**A crystal with a given band gap among crystals that contain gallium**

Task: find which of 8 crystals that contain gallium has a band gap of 2.08 eV within 0.04 eV, calculating the band gap with TASK in GPAW for one candidate at a time. Structures: relaxed with PBE+D3(BJ) before these calculations. The mean atomic mass, already known, is listed for each candidate:

```
candidate          mean atomic mass (u)
Ga2TeSe (P-6m2)                   86.50
Ga3InTe4 (P3m1)                  104.30
Ga8Se7S (P3m1)                    71.42
Ga2SeS (P-6m2)                    62.62
Ga6TeSe3S2 (P321)                 70.58
GaSe (R3m)                        74.35
GaIn3TeSe3 (P3m1)                 97.34
Ga4Se3S (P3m1)                    68.48
```

Guide: for crystals that contain gallium, earlier results show a smaller band gap mostly where the mean atomic mass is higher.

First: GaSe, giving 1.97 eV.

Below the target, so a lower mean atomic mass is needed: Ga8Se7S, at 71.42 u, gives 2.01 eV.

A linear estimate places the target near a mean atomic mass of 66.29 u. Of the remaining candidates, Ga4Se3S (68.48 u) is closest and yields 2.09 eV.

The result meets 2.08 eV within the tolerance, and this crystal is the one looked for.